Problem: at which pressure does the volume per atom of CsInO2 (P6_3/mmc) reach 15.10 Å³, within 0.09 Å³? We answer this with LDA calculations in GPAW 26.7.0. Calculations are available only at the following settings: 0, 4, 8 and 16 GPa.

At 0 GPa, the first result is 16.08 Å³. Recall that pressure lowers the volume per atom. The value so far being too high, the next run takes 8 GPa, and the result is 15.07 Å³. Here the result meets the target within the tolerance, and the search is complete after two runs.